## Finding a crystal with a chosen band gap among crystals that contain germanium

I look for a band gap of 3.63 eV, within 0.10 eV, among 13 crystals that contain germanium. Each candidate is calculated separately with PBEsol in SIESTA 5.4.2. Before computing the values, I relaxed the structures with PBE. I already have the mean atomic mass for each candidate. It is listed here:

| candidate | mean atomic mass (u) |
|---|---|
| Ga2SiGeO7 (Cm) | 32 |
| GeSnO4 (P2) | 43 |
| LiGe (I4_1/a) | 40 |
| Fe3WMo2Ge2 (Pmm2) | 86 |
| GeSn5N8 (I-4) | 56 |
| Ge3Sn3N8 (P-6) | 49 |
| FeNi4GeO8 (F-43m) | 35 |
| SiGeN2O (P2_1) | 29 |
| SiGeO4 (Cmmm) | 27 |
| NbGe2Pb2C (P3m1) | 111 |
| Zr6TiGeO16 (C2) | 38 |
| Si4Ge5Sn2C (P3m1) | 60 |
| Si2GeO6 (C222) | 25 |

I rely on a trend seen in earlier results for crystals that contain germanium: a higher mean atomic mass usually means a smaller band gap. First candidate: GeSn5N8. Result: 0.26 eV. That is below the target. Next is Si2GeO6, with a lower mean atomic mass of 25 u. Result: 4.33 eV. The last two results, joined by a straight line, point to a mean atomic mass of about 30 u. I pick SiGeN2O, at 29 u, and get 3.64 eV. That is the crystal sought. I needed three runs to find it.